This section reports on a search among 14 crystals of three elements for one with a transverse speed of sound of 2.513 km/s, with a tolerance of 0.100 km/s. Each candidate is calculated in turn with MACE-MPA-0 in MACE 0.3.16.

Earlier calculations provide the mean nearest-neighbour distance for every candidate, as set out in the following table.

```
candidate,mean nearest-neighbour distance (Å)
CdCu7O8 (P3m1),1.9752
AuPdSn8 (C222),2.8376
Al3AsP2 (Cc),2.3902
Ru2SiGe (Pmn2_1),2.4780
TaVB4 (Pmma),1.9384
TmInAu2 (Heusler),3.0103
Pd2SiGe (Pmn2_1),2.4937
Sc2AgAu (Heusler),2.9646
Hf2GeN4 (Pm),1.9567
Cu4AgSn (C2),2.6550
TaPtSi (half-Heusler),2.5798
TiNbGe4 (F222),2.6644
CrMo2N3 (R-3c),2.1073
Ti4TeO7 (Pmm2),1.9711
```

Within crystals of three elements, earlier results suggest that the transverse speed of sound is mostly lower where the mean nearest-neighbour distance is larger. The candidates are chosen with this in mind.

The search started from TaPtSi, for which the calculated transverse speed of sound is 1.200 km/s.

The result lies below the target. Accordingly, CrMo2N3 was selected, whose mean nearest-neighbour distance of 2.1073 Å is smaller. Its calculation yielded 4.484 km/s.

From a linear estimate through the last two points, a mean nearest-neighbour distance of about 2.3909 Å is expected to meet the target. Al3AsP2, with 2.3902 Å, lies closest, and it gave 3.893 km/s.

As the value is too high, the search moved to a larger mean nearest-neighbour distance, taking Pd2SiGe (2.4937 Å). The outcome was 2.415 km/s.

As this agrees with the target of 2.513 km/s, the crystal in question is the one sought, found after four runs.